Among 9 crystals that contain oxygen, the aim is to find one with a Debye temperature of 488.24 K, within 10.00 K, by calculating the Debye temperature with PBEsol in the unnamed plane-wave code for one candidate after another. Listed below is the volume per atom of each candidate, taken from earlier calculations.

```
candidate,structure,volume per atom (Å³)
In2Ag2S3O,Pm,19.974
TiSiO4,F-43m,20.540
ZnCdO2,Cm,13.744
Ce2CuO4,I4/mmm,12.907
Mg2ZnCdO4,P3m1,12.860
ScWO4,Cmmm,11.495
MgCdO2,P4/nmm,11.380
ZnCd5O6,P31m,15.272
LuWO4,Cmmm,12.434
```

Since earlier results for crystals that contain oxygen show a larger volume per atom mostly going with a lower Debye temperature, the candidates are chosen accordingly.

The first candidate is LuWO4, and its Debye temperature comes out as 409.20 K. Next, because the value is too low, comes MgCdO2, whose volume per atom of 11.380 Å³ is smaller. Its result is 484.01 K. The crystal thus meets the target within the tolerance, and the search ended.